## Locating a specified substitution energy among point defects in crystals that contain indium

Objective: identify which of 11 point defects in crystals that contain indium has a substitution energy of 0.60 eV, within 0.08 eV. The substitution energy is calculated with SevenNet-0+D3(BJ) in SevenNet 0.13.0, one candidate at a time.

Distance to the site's neighbours for each candidate, from earlier calculations:

```
candidate     crystal structure                                                             defect  mean distance to neighbours (Å)
YSc5In2N8                   R3m                                          C-doped, cell of 48 atoms                            2.278
ScIn3N4                   Pm-3m                                         Zr-doped, cell of 32 atoms                            2.288
In4TeSe2S                  P3m1                                         Zn-doped, cell of 32 atoms                            2.539
Al3In2Sb2As3                R3m                                         Si-doped, cell of 30 atoms                            2.524
AlGaIn2P4                  P3m1                                         Zn-doped, cell of 32 atoms                            2.400
InSe                   P6_3/mmc                                         Cl-doped, cell of 32 atoms                            2.733
GaIn2Sb3                   Imm2                                         Sn-doped, cell of 30 atoms                            2.877
GaInSe2                     R3m  I-doped, +2% biaxial strain in the (0001) plane, cell of 28 atoms                            2.829
Ga2InP3                    P3m1                                         Sn-doped, cell of 24 atoms                            2.538
InAs                zinc blende                                         Zr-doped, cell of 54 atoms                            2.589
In3As2P                    Pmm2                                          S-doped, cell of 24 atoms                            2.618
```

The choice of candidate follows a trend seen in earlier results for point defects in crystals that contain indium. There, a larger distance to the site's neighbours mostly comes with a lower substitution energy.

The search starts with Cl-doped InSe, which gives -0.59 eV. To raise the value, a crystal with a smaller distance to the site's neighbours is taken: Si-doped Al3In2Sb2As3, at 2.524 Å. Its result is 0.62 eV. The target of 0.60 eV is met by this crystal, and the search stops here.